This example searches 12 crystals that contain aluminium for a band gap of 2.048 eV, within 0.100 eV. Using GPAW with rSCAN, we calculate the candidates one by one. The crystal structures were relaxed beforehand with PBE, a different method from the one used for these values.

The mean atomic mass is already known for every candidate and is listed in the table below.

```json
[
  {"candidate": "LaAlO3 (cubic perovskite)", "mean atomic mass (u)": 43},
  {"candidate": "Al3Ga2Sb3As2 (Cm)", "mean atomic mass (u)": 74},
  {"candidate": "Al2AsP (Cm)", "mean atomic mass (u)": 40},
  {"candidate": "AlTlBi2 (P4/mmm)", "mean atomic mass (u)": 162},
  {"candidate": "Al3Ga2BN6 (P3m1)", "mean atomic mass (u)": 26},
  {"candidate": "Al2SbP (F-43m)", "mean atomic mass (u)": 52},
  {"candidate": "Al2SbP (P-4m2)", "mean atomic mass (u)": 52},
  {"candidate": "AlGa4InAs6 (C222)", "mean atomic mass (u)": 73},
  {"candidate": "Al4CuRh (I422)", "mean atomic mass (u)": 46},
  {"candidate": "GaAlN2 (P3m1)", "mean atomic mass (u)": 31},
  {"candidate": "Al2Ga2AsP3 (Fmm2)", "mean atomic mass (u)": 45},
  {"candidate": "Al2GaInO6 (R3)", "mean atomic mass (u)": 33}
]
```

The choice is guided by earlier results for crystals that contain aluminium. In these, a higher mean atomic mass mostly comes with a smaller band gap.

We begin with Al2GaInO6. Its band gap comes out as 3.608 eV. This is above the target. A higher mean atomic mass should help. AlGa4InAs6 has a mean atomic mass of 73 u, and its result is 0.692 eV. Below the target: a lower mean atomic mass is needed, and Al2AsP, at 40 u, gives 1.834 eV. After three runs, it is worth taking stock. The rule behind the search, together with the values computed so far, places the wanted mean atomic mass between 33 u and 40 u. None of the candidates left to try has a value in that interval, so the search stops at this point. Of the crystals computed, Al2AsP came closest, at 1.834 eV.